**Looking through crystals that contain zirconium for the right formation energy**

Goal: find a crystal among 12 crystals that contain zirconium with a formation energy of −0.7934 eV/atom ± 0.1000 eV/atom. Each candidate gets its own PBE run in SIESTA 5.4.2. For each candidate, the volume per atom from earlier calculations is as follows.

| candidate | volume per atom (Å³) |
|---|---|
| Zr2SnN4 (Imma) | 13.99 |
| ZrGe2O6 (C222) | 19.94 |
| ZrHgSbN (P3m1) | 26.46 |
| Sr2ZrHfO6 (I4/m) | 14.12 |
| ZrTiO4 (Pmma) | 13.18 |
| Sr2ZrPbO6 (Fm-3m) | 15.19 |
| Zr3GeO8 (I-42m) | 11.29 |
| CaZrAu2Se4 (I-4m2) | 24.55 |
| ZrHfNi2Si4 (Pm) | 14.44 |
| ZrAl2Cu (P4/nmm) | 16.83 |
| ZrCrMo2 (P2/m) | 16.17 |
| Ba2ZrPbO6 (Fm-3m) | 15.85 |

For crystals that contain zirconium, previous results show the formation energy is mostly higher where the volume per atom is larger. We use this to pick the next candidate.

1. The first run is for ZrGe2O6: −1.9871 eV/atom.
2. The result is below the target, so the next candidate should have a larger volume per atom. CaZrAu2Se4 has 24.55 Å³ and comes out at −0.8050 eV/atom.

So this crystal is the one, and no further candidates need checking.